Among 10 crystals that contain selenium, a crystal with a band gap of 0.455 eV within 0.070 eV is sought. The band gap is obtained for one candidate after another from PBE calculations in GPAW. The calculations were performed on structures that had been relaxed beforehand with r2SCAN.

Each candidate is listed below together with its known mean atomic mass.

\begin{tabular}{lrr}
\hline
candidate & structure & mean atomic mass (u) \\
\hline
MgSe & zinc blende & 51.6 \\
HfSn3Se8 & Pm-3m & 97.2 \\
LiBiSe3 & R-3c & 90.6 \\
CuBSe2 & I-42d & 58.1 \\
Ag3Bi2AsSe6 & P-3m1 & 107.5 \\
TiCdCu2Se4 & I-42m & 75.4 \\
CsAuSe & Cmcm & 136.3 \\
Zn2CdSnTe2Se2 & Cmm2 & 96.9 \\
HgPt2Se3 & P-3m1 & 137.9 \\
MgCd2Hg3Se6 & P3m1 & 110.4 \\
\hline
\end{tabular}

Among crystals that contain selenium, a higher mean atomic mass has in earlier results mostly gone with a smaller band gap. The choice of candidates is guided accordingly. For MgCd2Hg3Se6, the first candidate, the calculated band gap is 0.000 eV. The result lies below the target, so Zn2CdSnTe2Se2 is taken next because of its lower mean atomic mass of 96.9 u. It gives 0.440 eV. This is the crystal that was sought, and the search ends.